### A search among crystals of space group P-4m2 for a specified band gap

Which of 15 crystals of space group P-4m2 has a band gap of 0.54 eV, within 0.06 eV? The band gap is calculated for one candidate at a time with rev-vdW-DF2 in CP2K 2026.2. The table below lists the mean nearest-neighbour distance of each candidate, taken from previous calculations.

| candidate | mean nearest-neighbour distance (Å) |
|---|---|
| LiInTe2 | 2.758 |
| SnC3 | 1.818 |
| GaInAs2 | 2.556 |
| GeC3 | 1.732 |
| Sr3Zr3In2C2 | 2.596 |
| MgZnSe2 | 2.522 |
| Hg2TeSe | 2.771 |
| Ga2SbAs | 2.570 |
| ZnCdSe2 | 2.542 |
| HgCdTe2 | 2.869 |
| Li2AlGaC2 | 2.134 |
| Cd2SeS | 2.601 |
| Zn2TeSe | 2.548 |
| Cd2TeSe | 2.741 |
| Hg2SeS | 2.630 |

For crystals of space group P-4m2, previous results indicate that the band gap is mostly smaller where the mean nearest-neighbour distance is larger. The choice of candidates is guided accordingly.

The first result, for Hg2TeSe, is 0.00 eV. The result is too low, so a crystal with a smaller mean nearest-neighbour distance is taken next: MgZnSe2, with a mean nearest-neighbour distance of 2.522 Å. It gives 1.56 eV. Drawing a straight line through the last two points gives a mean nearest-neighbour distance of approximately 2.685 Å. Among the candidates not yet calculated, Hg2SeS (2.630 Å) is nearest, and it gives 0.00 eV. On a linear estimate from the last two results, a mean nearest-neighbour distance of roughly 2.593 Å is required. The nearest remaining candidate is Sr3Zr3In2C2, at 2.596 Å, which yields 0.00 eV. The last value being too low, ZnCdSe2 follows, with a smaller mean nearest-neighbour distance of 2.542 Å. It returns 0.56 eV. With this result inside the tolerance, the crystal is identified and the search stops.